The question was which of these 10 crystals of space group Cm that contain tellurium has a minimum direct gap of 1.888 eV, give or take 0.100 eV. I ran the candidates one by one with PBE0@PBE in GPAW. Before these runs, the structures were relaxed with a different method, PBEsol.

The table lists the mean atomic mass of each candidate. These values were known beforehand.

| candidate | mean atomic mass (u) |
|---|---|
| CsPTeH2O3 | 43 |
| Zn3CdTe4 | 102 |
| Mg3Cd3Te5Se | 94 |
| Mg3CdTe4 | 87 |
| Zn4TeS3 | 61 |
| NaPTeH2O3 | 29 |
| Cd4TeS3 | 84 |
| ZnCd3HgTe5 | 124 |
| RbPTeH2O3 | 37 |
| KPTeH2O3 | 31 |

For crystals of space group Cm that contain tellurium, earlier results show a clear trend. A higher mean atomic mass usually means a smaller minimum direct gap. So I picked candidates with that in mind.

The first run was for Mg3CdTe4. It gave a minimum direct gap of 3.292 eV. Too high. Next was ZnCd3HgTe5, with a higher mean atomic mass of 124 u. The result was 1.857 eV. This one fits, so I stopped here.